# Formation energy among crystals of space group C2 that contain phosphorus

We search 9 crystals of space group C2 that contain phosphorus for a formation energy of -0.31 eV/atom, within 0.01 eV/atom. The calculations use PBE in VASP 6.6.1. One candidate is done at a time. Below is the volume per atom for each candidate, taken from earlier calculations.

| candidate | volume per atom (Å³) |
|---|---|
| Al2In2SbAs2P | 27.05 |
| NaFeP2S7 | 24.13 |
| Zn2GeP2Cl2 | 24.51 |
| Zn2GeP2Br2 | 25.70 |
| In4SbAsP2 | 29.56 |
| Zn2GeP2I2 | 28.38 |
| Ga3In2P5 | 22.93 |
| In2AsP | 28.02 |
| Nb8AsP7 | 16.18 |

The choice rests on earlier results for crystals of space group C2 that contain phosphorus. In these, the volume per atom and the formation energy mostly rise together.

The first candidate is Nb8AsP7. Its formation energy comes out at -0.99 eV/atom. The last result is too low. So a crystal with a larger volume per atom is next: Al2In2SbAs2P, with 27.05 Å³. It gives -0.31 eV/atom. The tolerance is met, so this is the crystal we wanted.